Out of 10 crystals that contain fluorine, we look for a crystal whose minimum direct gap comes to 7.1 eV, allowing 0.2 eV. Its minimum direct gap is computed candidate by candidate with r2SCAN in GPAW. It should be kept in mind that the geometries come from a prior relaxation with PBEsol.

The following table gives the known mean atomic mass of each candidate.

| candidate | structure | mean atomic mass (u) |
|---|---|---|
| RbZnF3 | cubic perovskite | 41.57 |
| Rb2NiF6 | Fm-3m | 38.18 |
| CsIF2 | R-3m | 74.45 |
| LiTaF6 | R-3 | 37.73 |
| LaMg2Te3F | P-6m2 | 84.19 |
| Na3InF6 | Fm-3m | 29.78 |
| CsKHfF6 | P3m1 | 51.61 |
| NaLi2F3 | P2/m | 15.64 |
| NaF | rock salt | 20.99 |
| SrPbF4 | R-3m | 61.80 |

Since earlier results for crystals that contain fluorine show that a higher mean atomic mass mostly goes with a smaller minimum direct gap, the mean atomic mass of each candidate serves as a guide in choosing which one to try.

The search begins with Na3InF6, which yields 5.7 eV. That result is too low, so a crystal with a lower mean atomic mass comes next: NaLi2F3, whose mean atomic mass is 15.64 u. It gives 8.6 eV. A straight line through the last two results puts the target at a mean atomic mass of about 22.95 u. Of the candidates left, NaF comes nearest, at 20.99 u, and it gives 7.1 eV. Because this result meets the target of 7.1 eV within the tolerance, this crystal is the one the search was after.